**Crystals that contain lead: selection by effective electron mass**

Which of 9 crystals that contain lead has an effective electron mass of 0.74 mₑ, within 0.02 mₑ? Candidates are run in turn with PBEsol in GPAW 26.7.0. The crystal structures were relaxed with PBE beforehand.

Starting point: band gap per candidate, from earlier calculations.

```
candidate	band gap (eV)
Ta2PbO6 (R3)	2.78
Pb2B2O5 (P-1)	2.58
CaPb2Cl6 (I4/mmm)	2.21
MgPb2SeS2 (P3m1)	0.52
Cs2SnPbI6 (P4/mmm)	0.79
Zn3PbTe4 (P3m1)	0.73
CdPbF4 (P4/mmm)	2.77
MgPbSeS (R3m)	0.71
GePbCl4 (Pmn2_1)	2.72
```

For crystals that contain lead, earlier results link a larger band gap to a mostly larger effective electron mass. The next candidate is chosen on that basis. First candidate: Cs2SnPbI6. Calculated effective electron mass: 0.14 mₑ. Too low. Moving to a larger band gap, Ta2PbO6 (2.78 eV) is calculated and yields 1.06 mₑ. The last two results, joined by a straight line, point to a band gap of roughly 2.09 eV. Next: CaPb2Cl6 (2.21 eV), result 0.74 mₑ. The search ends here with this crystal. Total: three runs.